# Finding among crystals that contain hafnium a crystal with a target mean nearest-neighbour distance

Out of 10 crystals that contain hafnium, the aim was to find one with a mean nearest-neighbour distance of 2.52 Å, allowing 0.01 Å. Candidates were calculated one after another with r2SCAN+D3(BJ) in GPAW. We already had the mean atomic mass for all candidates, as shown in the table.

```
candidate          mean atomic mass (u)
Hf3TiSe8 (P-3m1)                    101
HfSnSe2S2 (P-3m1)                    87
Zr3HfS8 (P-3m1)                      59
HfSnS4 (P-3m1)                       71
MgHfO3 (P4mm)                        50
HfTiSe2S2 (P3m1)                     75
HfTiSn2Se3S5 (Pm)                    72
HfSe2 (CdI2 type)                   112
HfSeS (P-3m1)                        97
HfTiTe2Se2 (Pm)                     107
```

Among crystals that contain hafnium, earlier results showed that the mean nearest-neighbour distance was mostly larger where the mean atomic mass was higher. The search followed this trend.

The search started with HfSeS. Its mean nearest-neighbour distance was 2.59 Å.

Being too high, the result led to the choice of HfSnSe2S2, a crystal with a lower mean atomic mass of 87 u, which yielded 2.62 Å.

The result for HfSnSe2S2 moved away from the target, against the rule of thumb, so mean atomic mass was not all that counted. The search went on. Since the last result was too high, a candidate with a lower mean atomic mass was taken. For HfTiSe2S2 (75 u), 2.52 Å was obtained.

This crystal fell within the tolerance, so the search was complete after three runs.